The task is to find a thickness of a film with (11-20) faces for Zn2SeS (P3m1). At that thickness of a film with (11-20) faces, the minimum direct gap should be 2.925 eV, within 0.040 eV. Calculations with r2SCAN in the unnamed code answer this. The settings at which a calculation may be performed are restricted to 3.9, 5.8, 7.8 and 9.7 Å.

The first result is 3.012 eV. It comes from the run at 5.8 Å.

Too high so far. One point cannot show the trend. The next run is at 7.8 Å, and it gives 2.910 eV.

The target is met within the tolerance. That ends the search after two runs.